We look for a crystal with a band gap of 1.898 eV, within 0.080 eV, among 11 crystals that contain sulfur. Each candidate is calculated separately with rSCAN, using GPAW 26.7.0. Before these calculations, all structures were relaxed with r2SCAN+D3(BJ). For all candidates, the mean atomic mass is known in advance, as shown below.

```json
[
  {"candidate": "SiS2 (P4_2/nmc)", "mean atomic mass (u)": 30.74},
  {"candidate": "GaInSeS (R3m)", "mean atomic mass (u)": 73.89},
  {"candidate": "TaNbS4 (P-6m2)", "mean atomic mass (u)": 67.02},
  {"candidate": "PtSeS (P3m1)", "mean atomic mass (u)": 102.04},
  {"candidate": "Ga2SeS (R3m)", "mean atomic mass (u)": 62.62},
  {"candidate": "TaS2 (P6_3/mmc)", "mean atomic mass (u)": 81.69},
  {"candidate": "TaNbTe2S2 (P3m1)", "mean atomic mass (u)": 98.86},
  {"candidate": "SiS2 (Ibam)", "mean atomic mass (u)": 30.74},
  {"candidate": "NbReSe2S2 (P-6m2)", "mean atomic mass (u)": 83.53},
  {"candidate": "Sn5TeSe8S (P3m1)", "mean atomic mass (u)": 92.33},
  {"candidate": "SI2 (rutile)", "mean atomic mass (u)": 95.29}
]
```

In earlier results for crystals that contain sulfur, candidates with a higher mean atomic mass have mostly had a smaller band gap. This is used here to narrow the choice. Starting with Sn5TeSe8S, we obtain 0.000 eV. The result lies below the target, so the next choice is SiS2 (P4_2/nmc), with a lower mean atomic mass of 30.74 u. This gives 1.907 eV. Its result matches the target of 1.898 eV within the tolerance, so the search stops after two runs with this crystal.